## HfTiSi4 (F222): finding the pressure that gives the wanted lattice parameter c

Target: a lattice parameter c of 8.708 Å for HfTiSi4 (F222), within 0.006 Å. To get there, the pressure is changed and each run is calculated in GPAW 26.7.0 with PBE. Calculations are limited to 0, 2.5, 5 and 7.5 GPa.

Run 1, at 7.5 GPa, yields 8.674 Å. Current value too low. As pressure usually shortens the lattice parameters, 5 GPa is the setting to try now. It gives 8.709 Å.

Target reached, and the search ends after two runs. By interpolation, the 8.708 Å mark falls near 5.07 GPa.